**Which biaxial strain in the (001) plane gives CaTiPb2O6 (P4mm) the required density**

We search for the biaxial strain in the (001) plane that brings the density of CaTiPb2O6 (P4mm) to 7.023 g/cm³ within 0.004 g/cm³, using r2SCAN in VASP. The available runs cover -0.75, 0, +0.75 and +1.5 % and no settings in between.

A first calculation at 0 % returns 7.044 g/cm³. That is too high, and one run does not show which way to go, so the second run uses -0.75 %. It gives 7.021 g/cm³. This lies within the tolerance around the target of 7.023 g/cm³, so the search stops after two runs. Interpolating the results gives about -0.685 % for exactly 7.023 g/cm³.